For HfTiSe4 (single layer) we set out to find the biaxial strain in its plane at which its mean nearest-neighbour distance reaches 2.620 Å, within 0.001 Å, by calculation with PBE in CP2K 2026.2. The calculations could only be carried out at 0, +0.75, +1.5 and +2.25 %, so the answer has to be read from these settings.

Our starting point was +2.25 %, where the calculation gave 2.626 Å. Since stretching a crystal usually moves its atoms apart, and the value found so far was too high, the search shifted to +0.75 %, where the result was 2.614 Å.

Following a straight line through the previous two results, we expected to meet the target at about +1.50 %. The closest available setting, +1.5 %, gave 2.620 Å. This lies within the tolerance, so the search ended here after three runs.